# Determination of the strain along [0001] under uniaxial stress at which Mg2ZnO3 (P-3m1) attains a specified density

The aim is a density of 4.812 g/cm³ (tolerance 0.005 g/cm³) for Mg2ZnO3 (P-3m1), to be reached by adjusting the strain along [0001] under uniaxial stress. All runs are carried out with the unnamed code at the r2SCAN+D4 level. Only the settings -1.6, -0.8, 0, +0.8 and +1.6 % can be used for runs.

The first run, at +1.6 %, gives 4.743 g/cm³. A value that is too low has been obtained up to this point. Given that stretching a crystal usually lowers its density, the next run is made at +0.8 %. The result is 4.766 g/cm³. On a straight line through the last two results the target lies near -0.80 %. This is approximated by -0.8 %, which gives 4.812 g/cm³. The tolerance is met, and no further runs are needed. In all, three runs were made.

All runs are summarised in the following table, in chronological order.

```
strain (%),density (g/cm³)
1.6,4.743
0.8,4.766
-0.8,4.812
```